The question is at which share of O replaced by F the lattice parameter b of RuWO5 (Amm2) reaches 3.8933 Å, within 0.0030 Å. Calculations with LDA in SIESTA answer it. No runs can be made at settings other than 0, 5, 10 and 20 %.

A first run at 5 % gives 3.8873 Å. The value falls short of the target. One result does not fix the direction. A second run at 10 % yields 3.8954 Å. The condition is fulfilled. No further runs are needed.